Selecting from gallium-doped crystals on the basis of substitution energy

Using MACE at the MACE-MPA-0 level, we calculate the substitution energy of 14 gallium-doped crystals one at a time until a value of 2.7 eV, within 0.2 eV, is found.

For each candidate, the distance to the site's neighbours is already available from earlier calculations and is reported below.

| candidate | crystal structure | defect | mean distance to neighbours (Å) |
|---|---|---|---|
| FeCoPd2 | Pmmm | Ga-doped, cell of 32 atoms | 2.7209 |
| Si3GeO8 | Immm | Ga-doped, cell of 36 atoms | 1.9414 |
| CaCN2 | R-3m | Ga-doped, cell of 32 atoms | 1.7276 |
| SrYPb6 | Fm-3m | Ga-doped, cell of 32 atoms | 3.4226 |
| MgCu4Sn | F-43m | Ga-doped, cell of 24 atoms | 2.9746 |
| AlRu2Mo | Heusler | Ga-doped, cell of 32 atoms | 2.6601 |
| MgZnCd2S4 | P3m1 | Ga-doped, cell of 32 atoms | 2.3930 |
| FeCoSi4 | R-3m | Ga-doped, cell of 24 atoms | 2.5189 |
| CdSnSb2 | R3m | Ga-doped, cell of 28 atoms | 2.6886 |
| ZnCdTeSe | P3m1 | Ga-doped, cell of 32 atoms | 2.6573 |
| Al6Ge5 | R-3c | Ga-doped, cell of 66 atoms | 2.6437 |
| SiGeN2O | P2_1 | Ga-doped, cell of 30 atoms | 1.8863 |
| HfSn3O8 | P2/m | Ga-doped, cell of 24 atoms | 2.0182 |
| Cd3HgS4 | Amm2 | Ga-doped, cell of 32 atoms | 2.3409 |

For gallium-doped crystals, earlier data suggest that the substitution energy is mostly lower where the distance to the site's neighbours is larger, which is used to direct the search.

The first candidate, Ga-doped AlRu2Mo, gives a substitution energy of 0.8 eV. As this falls short of the target, a crystal with a smaller distance to the site's neighbours is chosen next: Ga-doped HfSn3O8, with 2.0182 Å, which gives 1.1 eV. With the value too low, a smaller distance to the site's neighbours is sought, and Ga-doped CaCN2 (1.7276 Å) is selected. It returns 3.5 eV. Joining the two most recent results with a straight line indicates a distance to the site's neighbours of roughly 1.8245 Å. Ga-doped SiGeN2O, at 1.8863 Å, is the closest remaining choice and returns 2.7 eV. The result agrees with 2.7 eV within the tolerance, so this crystal is the one sought.